Selecting from crystals that contain magnesium by formation energy

The formation energy is to be −1.07 eV/atom, within 0.08 eV/atom, for one of 11 crystals that contain magnesium. Candidates are calculated singly with PBEsol, using VASP 6.6.1.

The table gives the known mean atomic mass of each candidate.

```
candidate	mean atomic mass (u)
LiMgHBr2 (P2/m)	38.41
Mg2TiGeO6 (P4/mmm)	26.51
Mg3CoSi2O8 (Pmc2_1)	22.57
CaMgCuO3 (Imm2)	29.32
Mg5HgTe2Se3S (Cm)	70.52
MgGeO3 (Pnma)	28.99
MgSi2GeP4 (I-4)	34.63
Mg2Hg3Se5 (Imm2)	104.52
Mg5ZnAl4N8 (P1)	22.60
MgCuBi (P4/nmm)	98.94
Mg4Hg2SeS5 (P3m1)	61.47
```

For crystals that contain magnesium, earlier results show the formation energy is mostly higher where the mean atomic mass is higher. That points the way.

Candidate 1 is CaMgCuO3, with a formation energy of −2.03 eV/atom.

The result is too low, so a crystal with a higher mean atomic mass comes next: Mg4Hg2SeS5, with a mean atomic mass of 61.47 u. It gives −0.99 eV/atom.

This crystal therefore meets the requirement, which ends the search.